### Searching crystals of space group Fddd that contain carbon for a target lattice parameter b

The search is for a crystal among 8 crystals of space group Fddd that contain carbon whose lattice parameter b is 9.51 Å, within 0.02 Å. Candidates are calculated one at a time with PBE+U in VASP. The candidates and their known mean atomic masses are as follows.

\begin{tabular}{lr}
\hline
candidate & mean atomic mass (u) \\
\hline
Mn2CO4 & 26.6 \\
EuMn2C2 & 57.2 \\
EuIr2C2 & 112.1 \\
EuPt2C2 & 113.2 \\
EuOs2C2 & 111.3 \\
EuRu2C2 & 75.6 \\
GdOs2C2 & 112.3 \\
GdPd2C2 & 78.8 \\
\hline
\end{tabular}

The choice of candidates rests on earlier results for crystals of space group Fddd that contain carbon: in these, a higher mean atomic mass usually comes with a larger lattice parameter b. The calculation for the first candidate, GdPd2C2, yields 9.08 Å. To raise the value, a crystal with a higher mean atomic mass is needed. EuOs2C2, with 111.3 u, gives 9.25 Å. The result is too low. The next candidate therefore has a higher mean atomic mass: EuPt2C2, at 113.2 u, which gives 10.12 Å. This is too high, so a crystal with a lower mean atomic mass comes next: EuIr2C2, with a mean atomic mass of 112.1 u. It gives 9.59 Å. Across four runs, the search narrowed the mean atomic mass of the wanted crystal to the interval from 111.3 u to 112.1 u, as the results and the guiding rule require. The candidate list holds no untried crystal in that interval, and the search ends without a result. The closest value obtained was that of EuIr2C2, 9.59 Å.